The question here is at which pressure the mean nearest-neighbour distance of InCuSn (I4mm) reaches 2.8472 Å, within 0.0020 Å. We answer it with PET-OMat-S calculations in UPET 0.3.1. The calculations are restricted to the following settings: 0, 1, 2 and 3 GPa.

The first run, at 0 GPa, gives 2.8701 Å.

Because pressure usually brings the atoms closer together, a result that is too high tells us which side of the range to try next. We therefore choose 2 GPa and obtain 2.8479 Å.

This is within the tolerance of the target, so the search ends here.